Goal: find the pressure at which ZrTi2Pb3O9 (P4/mmm) has a density of 8.29 g/cm³ within 0.01 g/cm³, using PBEsol calculations in VASP. At settings other than 0, 1.5, 3 and 6 GPa, no runs can be done.

First run: 0 GPa, giving 8.22 g/cm³. The value so far is too low. Since pressure raises the density, the next run moves to 1.5 GPa, which gives 8.29 g/cm³. That meets the target of 8.29 g/cm³: 1.5 GPa, with 8.29 g/cm³, after two runs.